**Control of the film height of Sb2Te2Se (single layer) by biaxial strain in its plane**

Using UPET 0.3.1 with PET-MAD-S 1.6+D3(BJ), we search for the biaxial strain in its plane that brings the film height of Sb2Te2Se (single layer) to 7.09 Å within 0.01 Å. Calculations are available only at 0, +0.5, +1 and +2 %.

Starting at 0 % gives 7.23 Å.
The opening run at an extreme setting came out too high, which leaves settings on one side only. At +1 %, the value is 7.16 Å.
The linear estimate is about +2.00 %. Its nearest available setting, +2 %, returns 7.08 Å.
This satisfies the tolerance, and the search is complete after three runs.